We look among 11 crystals of space group R3m for one with a minimum direct gap of 0.66 eV, within 0.07 eV. The minimum direct gap is calculated with r2SCAN in VASP 6.6.1, one candidate after another. These calculations start from structures relaxed with PBE+D3(BJ), not with the method used for the properties themselves.

For every candidate we already know the mean atomic mass, as given in the following table.

| candidate | mean atomic mass (u) |
|---|---|
| BiSbS3 | 85.38 |
| Bi4Te3S3 | 131.49 |
| SiPbCS | 69.84 |
| Bi3SbS6 | 94.11 |
| Sb4Te3S3 | 96.60 |
| ZnCdAsI | 94.90 |
| BiSbSe3 | 113.53 |
| LaAlO3 | 42.78 |
| BiSbTe3 | 142.71 |
| ScBiTeSe2 | 107.90 |
| WS2 | 82.65 |

For crystals of space group R3m, earlier results indicate that the minimum direct gap is mostly smaller where the mean atomic mass is higher. The choice of candidates follows this trend. The first candidate is BiSbTe3. Its minimum direct gap is 0.24 eV. Since the value is too low, we choose Bi4Te3S3, which has a lower mean atomic mass of 131.49 u. The calculation yields 0.41 eV. Drawing a straight line through the last two results, we expect the target near a mean atomic mass of 114.99 u. The closest remaining candidate is BiSbSe3 (113.53 u), which yields 0.15 eV. Contrary to the rule of thumb, BiSbSe3 takes us further from the target. The mean atomic mass evidently does not decide the matter alone, and we continue. We are below the target, so a crystal with a lower mean atomic mass comes next. For Bi3SbS6, with 94.11 u, the value is 0.66 eV. With this value inside the tolerance, the search is complete after four runs, and this crystal is the one sought.